Which pressure gives ZnNiSn2 (P-3m1) a density of 8.445 g/cm³, to within 0.030 g/cm³? PBEsol runs in VASP 6.6.1 settle this. The accessible settings are limited to 0, 2.5, 5 and 7.5 GPa.

First run: 0 GPa, giving 8.031 g/cm³. So far the value is too low, and pressure raises the density. Hence the next run uses 2.5 GPa. Result: 8.248 g/cm³.

The last two runs give a linear estimate of about 4.8 GPa. At 5 GPa, the nearest available setting, the result is 8.443 g/cm³. The result is close enough to 8.445 g/cm³, and the search is complete after three runs.